Problem: find the biaxial strain in the (001) plane for which the density of Cu2ZnSnSe4 (I-4) is 5.51 g/cm³, within 0.01 g/cm³. Method: calculations with PBE+D3(BJ), carried out in CP2K 2026.2. Runs are possible at -1.2, 0, +1.2 and +2.4 % and at no other setting.

Starting at +1.2 %, we obtain 5.55 g/cm³.

The value so far is too high. Since stretching a crystal usually lowers its density, the next setting to try is +2.4 %, which gives 5.51 g/cm³.

The search is therefore complete after two runs, with the result within the tolerance.